### Finding the biaxial strain in the (11-20) plane that gives Si3N4 (P6_3/m) a chosen volume per atom

Using SIESTA 5.4.2 with PBE+D3(BJ), we search for the biaxial strain in the (11-20) plane at which Si3N4 (P6_3/m) reaches a volume per atom of 10.84 Å³, within 0.02 Å³. Calculations are available only at the following settings: 0, +0.75, +1.5 and +2.25 %.

We start at 0 % and obtain 10.54 Å³. The value so far is too low. Since stretching a crystal usually gives it more volume, the next setting should lie on the side this indicates, so we try +0.75 %. It gives 10.65 Å³. A straight line through the last two runs reaches the target at about +2.05 %. The nearest available setting is +2.25 %, which gives 10.85 Å³. That is close enough to 10.84 Å³, and the search stops after three runs.